# Finding the pressure at which Zn6Te2Se3S (P3m1) reaches a target band gap

Problem: for Zn6Te2Se3S (P3m1), which pressure brings the band gap to 1.308 eV within 0.010 eV? Each trial is an HSE06@PBE calculation in GPAW. The geometries come from an earlier relaxation with another method, PBE. Only the settings 0, 1.5, 3 and 4.5 GPa can be used for runs.

A first run at 0 GPa yields 1.115 eV. Too low already at the end setting: this leaves only the settings on one side. Trying 3 GPa next gives 1.253 eV.

By a straight line through the last two runs, the target lies at about 4.2 GPa. Running 4.5 GPa, the closest available, yields 1.306 eV. This is within the tolerance, and the search stops here, after three runs.

For reference, all runs of this exercise are tabulated below in the order performed.

<table>
<tr><th>pressure (GPa)</th><th>band gap (eV)</th></tr>
<tr><td>0</td><td>1.115</td></tr>
<tr><td>3</td><td>1.253</td></tr>
<tr><td>4.5</td><td>1.306</td></tr>
</table>